The task is to find the biaxial strain in the (0001) plane at which Al (P6_3/mmc) has a maximum zone-centre phonon frequency without LO shift of 335.2 cm⁻¹, within 0.7 cm⁻¹. I use PBEsol in SIESTA for the calculations. Runs are available at 0, +1, +2 and +3 % and at no other setting.

My first run, at 0 %, gives 329.1 cm⁻¹. Because the first setting was already the last one available in its direction, a value that is too low leaves me with one side to search. I pick +2 % and obtain 335.3 cm⁻¹.

Close enough: the search finishes here, after two runs in total. By interpolation between runs, the setting for exactly 335.2 cm⁻¹ is about +1.97 %.